Using GPAW with WC, I searched for the thickness of a film with (11-20) faces at which the band gap of HgZnTe2 (R3m) comes to 0.916 eV, within 0.040 eV. The crystal structures were relaxed with r2SCAN beforehand. For this check, the available settings are 4.4, 6.7, 8.9 and 11.1 Å, so the answer has to come from one of those.

First run at 4.4 Å: 1.753 eV.
First run: an extreme setting, and the value is too high. There is nothing further out in that direction, so the search moves the other way. 8.9 Å gives 1.129 eV.
Still short of the target in the right direction, so I continued to 11.1 Å and got 0.895 eV.
This one is inside the tolerance, and the search ends with three runs.